CdTe (zinc blende): vary strain along [111] under uniaxial stress until the mean nearest-neighbour distance is 2.8190 Å (tolerance 0.0020 Å). Calculated with PET-MAD-S 1.6 using UPET. Runs are available only at -4.5, -3, -1.5 and 0 %.

Start at 0 %. Result: 2.8380 Å.

Because stretching a crystal usually moves its atoms apart, a value that is too high calls for a step toward -3 %. Run at -3 %: 2.8148 Å.

Since the target falls between -3 % and 0 %, the next run is at -1.5 %. It gives 2.8259 Å.

Search ends without a match. The target, 2.8190 Å, falls between the results for the adjacent settings -3 % and -1.5 %, and both miss the tolerance. -3 % comes closest with 2.8148 Å. A straight line between them crosses the target near -2.4 %.